### Biaxial strain in the (0001) plane and the mean nearest-neighbour distance of Zn3HgS4 (P3m1)

At which biaxial strain in the (0001) plane does the mean nearest-neighbour distance of Zn3HgS4 (P3m1) reach 2.386 Å, within 0.001 Å? Calculations with PBE in VASP 6.6.1 answer this. Only the settings -1.5, -0.75, 0, +0.75 and +1.5 % are available for runs.

We start at -1.5 %. The result is 2.374 Å.

A value that is too low calls for a change of setting. Since stretching a crystal usually moves its atoms apart, the change went toward 0 %. This gave 2.382 Å.

By a linear estimate from the last two runs, the target lies near +0.75 %. The closest setting is +0.75 %. Its result is 2.386 Å.

This matches the target within the tolerance, so the search ends after three runs.